**Finding the pressure that gives FeRu (Cmmm) a chosen volume per atom**

We look for the pressure at which FeRu (Cmmm) has a volume per atom of 12.67 Å³, within 0.05 Å³, using PET-OMat-S in UPET. Runs are possible only at the following settings: 0, 4, 8, 12 and 16 GPa.

The first run, at 0 GPa, gives 13.20 Å³. Our value is too high. It is known that pressure lowers the volume per atom. Following that, we try 4 GPa and obtain 12.93 Å³. A straight line through the two latest results hits the target at about 7.9 GPa. The closest setting is 8 GPa, with a result of 12.68 Å³. The result lies within the tolerance, and the search is done after three runs.